This memo describes a search among 11 crystals that contain gallium for a crystal whose effective hole mass is 1.53 mₑ, within 0.03 mₑ. Each candidate is calculated in turn with LDA in CP2K. Before these calculations, the structures were relaxed with PBE.

The following table gives the minimum direct gap of the candidates, based on earlier calculations.

| candidate | structure | minimum direct gap (eV) |
|---|---|---|
| ScGaO3 | R-3 | 4.1 |
| Al2Ga3InAs6 | C2 | 0.3 |
| Zn3Ga2O6 | R3m | 0.8 |
| Ga5As2P3 | R3m | 0.6 |
| Ga5AsP4 | Imm2 | 1.0 |
| Ga2S3 | Cc | 1.4 |
| GaAlN2 | Pmn2_1 | 2.7 |
| GaInTeSe | C2 | 0.4 |
| AlGa5N6 | P31m | 2.0 |
| Al4Ga3As7 | R3m | 0.6 |
| AlGa2In3N6 | Cm | 0.6 |

Earlier results for crystals that contain gallium show that those with a larger minimum direct gap mostly have a larger effective hole mass. This guides the choice of candidates. A first calculation for AlGa5N6 gives an effective hole mass of 0.45 mₑ. The result is below the target. We therefore move to a crystal with a larger minimum direct gap, namely ScGaO3 (4.1 eV), which gives 1.54 mₑ. That value is close enough to 1.53 mₑ, so this crystal is the one sought, found after two runs.